### Looking for the right electronic permittivity among crystals of space group Pm-3m

The search is for one of 14 crystals of space group Pm-3m with an electronic permittivity of 3.34, give or take 0.10. Each candidate is calculated in turn with PBE in VASP 6.6.1.

We can start from earlier results, which give the following values of band gap for the candidates.

```
candidate  band gap (eV)
Ba4Se3S              2.1
Ca3CdF8              4.9
Sr3CdF8              4.7
Ba3SrS4              2.2
Na3LiBr4             4.2
Ba4TeSe3             1.9
Na4Br3Cl             4.3
Sr4SeS3              2.4
Ba3PbF8              5.4
Ba4SeS3              2.2
Na8S3O               2.0
Mg3ZnO4              2.1
Ba3CaBr8             3.9
Mg3PbF8              4.2
```

Previous results give us a rule of thumb for crystals of space group Pm-3m. When their band gap is larger, their electronic permittivity is mostly lower, and this guides the choice.

1. First up is Ba4TeSe3, and its electronic permittivity is 5.43.
2. That is too high, so the next pick has a larger band gap: Na4Br3Cl, at 4.3 eV. It gives 2.74.
3. On a straight line through the last two results, the target falls at a band gap of about 3.8 eV. So we try Ba3CaBr8, the closest one left at 3.9 eV, and get 3.32.

That matches the target of 3.34, so this crystal is the one the search was after.